## Search for the biaxial strain in the (100) plane that gives B3P2N (Imm2) a target mean nearest-neighbour distance

The question is at which biaxial strain in the (100) plane the mean nearest-neighbour distance of B3P2N (Imm2) reaches 1.7415 Å, within 0.0010 Å. Calculations with PET-OMAD-S in UPET 0.3.1 answer it. No runs can be made at settings other than 0, +1, +2 and +3 %.

The first setting is 0 %. It yields 1.7140 Å. The last result was too low. It follows from physics that stretching a crystal usually moves its atoms apart. The search accordingly proceeds to +1 %. The run gives 1.7228 Å. The last two results define a straight line. It meets the target near +3.1 %. The next run is at +3 %, the nearest available setting, and gives 1.7412 Å. The target of 1.7415 Å is met within the tolerance. The search stops here.